Ge (diamond): choosing the shear strain ε_xy to obtain a given energy above the undeformed crystal

We seek the shear strain ε_xy at which Ge (diamond) attains an energy above the undeformed crystal of 5.1 meV/atom, within 0.3 meV/atom, using LDA calculations in the unnamed code. Calculations are, however, available only at +0.29, +0.57, +0.86, +1.14, +1.43, +1.71 and +2 %, so the answer must be drawn from these settings alone.

Starting at +0.57 %, one obtains 0.5 meV/atom. Because the energy rises as the crystal is deformed further, a value that is too low indicates which side of the range to explore. The next run, at +0.86 %, yields 1.3 meV/atom.

The last step went in the right direction but not far enough, so the next run is at +1.14 %, further on. It gives 2.2 meV/atom. Continuing in the same direction to +1.71 %, one obtains 4.9 meV/atom. This falls within the tolerance, and the search concludes after four runs.